The question here is at which biaxial strain in the (001) plane the minimum direct gap of Si2N2O (Cmc2_1) reaches 5.099 eV, within 0.020 eV. We answer it with PBEsol+D3(BJ) calculations in the unnamed code. The available settings are limited to -2.4, -1.6, -0.8 and 0 %.

The first run, at −1.6 %, gives 5.360 eV.

Too high so far. To see which way the value moves, we make a second run at 0 %, which gives 5.094 eV.

This is close enough to the target, and no further runs are needed.

If we interpolate between the runs, the value would be exactly 5.099 eV at roughly −0.030 %.